### The biaxial strain in the (010) plane at which SrRuO3 (Imma) reaches a target strain normal to the plane

For SrRuO3 (Imma), we search for the biaxial strain in the (010) plane that brings the strain normal to the plane to 1.49 %. A result within 0.10 % counts as a match. The method is PET-OMat-S, and the program is UPET. The runs are limited to -2, -1, +1 and +2 %.

We start at +2 %. The result is -1.32 %. It is known that a crystal that is stretched in a plane usually gets thinner across it. The current value is too low, so the next setting was -1 %. This run gave 0.62 %. We draw a straight line through the last two results. It meets the target at about -2.3 %. So we run at -2 %, the closest available setting, and get 1.53 %. That is close enough to the target of 1.49 %. The search stops here.

Here are all the runs, from first to last.

| strain (%) | normal strain (%) |
|---|---|
| 2 | -1.32 |
| -1 | 0.62 |
| -2 | 1.53 |